The task is to find the pressure at which MgAu (CsCl type) has a lattice parameter a of 3.1847 Å, to within 0.0060 Å, using calculations with PBE in GPAW 26.7.0. Only 0, 4, 8 and 12 GPa are available as settings for the runs, and any answer must be chosen from among them.

We begin with a run at 8 GPa, which gives 3.2193 Å. Our current result is too high, and we know that pressure usually shortens the lattice parameters. This tells us which side of the range to search, and the next run, with 12 GPa, gives 3.1860 Å. That is close enough to the target of 3.1847 Å, and the search stops after two runs.